Which pressure yields a lattice parameter a of 4.859 Å (within 0.010 Å) for TiNbGe4 (F222)? We answer with PBE calculations in CP2K. The set of possible settings consists of 0, 5, 10 and 20 GPa and nothing in between.

At 0 GPa, the first calculation yields 5.086 Å. We know that pressure usually shortens the lattice parameters. With the current value too high, this points to 10 GPa, which yields 4.952 Å. A straight line through the last two runs reaches the target at about 16.9 GPa. The nearest available setting, 20 GPa, gives 4.859 Å. The result meets the target 4.859 Å within the tolerance, and we stop here after three runs.

The following table collects the runs in the sequence in which they are carried out.

| pressure (GPa) | a (Å) |
|---|---|
| 0 | 5.086 |
| 10 | 4.952 |
| 20 | 4.859 |